Among 13 crystals of three elements, I'm looking for one whose band gap comes to 1.663 eV, within 0.200 eV. Method: revPBE+D3(BJ) in GPAW, one candidate per run. These runs start from structures that PBEsol had already relaxed.

Here is the known mean atomic mass for every candidate:

| candidate | structure | mean atomic mass (u) |
|---|---|---|
| Al4GaP5 | Imm2 | 33.25 |
| AlInO3 | R3c | 37.96 |
| HgCdSe2 | P3m1 | 117.74 |
| AlGaO3 | R-3 | 28.94 |
| K4TeO5 | P-1 | 36.40 |
| In3Ag5Bi4 | Pmm2 | 143.31 |
| MgZnO2 | Pmmn | 30.42 |
| Al3InO6 | R3 | 29.18 |
| ZnPbSe2 | R-3m | 107.63 |
| Al5As4P | Imm2 | 46.56 |
| GaAu4Sn | R3 | 162.72 |
| Bi2SeO2 | I4/mmm | 105.79 |
| ZnSiO3 | Pnma | 28.29 |

The choice leans on earlier results for crystals of three elements, where a higher mean atomic mass has mostly meant a smaller band gap.

Candidate 1 is AlGaO3, with a band gap of 4.178 eV. Too high. Going to a higher mean atomic mass, I picked ZnPbSe2 (107.63 u), which gives 0.000 eV. Too low. Going to a lower mean atomic mass, I picked Al5As4P (46.56 u), which gives 1.485 eV. Done. Al5As4P comes out at 1.485 eV, within range of 1.663 eV. That took three runs.